We want to find the share of Pt replaced by Ir at which Pt (fcc) has a density of states near the Fermi level of 0.9 states/eV per atom, with a tolerance of 0.1 states/eV per atom. To do this, we run PBE calculations in Elk 10.4.9 at several settings. Before these calculations, the structures had been relaxed with another method, PBEsol. The calculations can only be run at the following settings: 0, 25, 50, 75 and 100 %.

Our first calculation is at 25 %. The result is 1.4 states/eV per atom.

That is higher than we want. One run alone does not show which way the setting should change, so a second run follows at 75 %, giving 1.2 states/eV per atom.

We are closer but not there yet. Continuing in the same direction to 100 %, we find 0.9 states/eV per atom.

This meets the target within the tolerance, and the search stops here. All together, three runs were made.